For NaInO2 (R-3m), the aim is a mean nearest-neighbour distance of 2.309 Å, within 0.002 Å, and the biaxial strain in the (0001) plane needed for it is sought through calculations with SevenNet-l3i5 in SevenNet. Runs could be performed at 0, +1.2, +2.4 and +3.6 % and at no other settings.

At 0 %, the first run yields 2.295 Å.

Here the value was too low, and stretching a crystal usually moves its atoms apart. The next setting chosen on that basis was +1.2 %, giving 2.308 Å. The result falls within the tolerance, which concluded the search.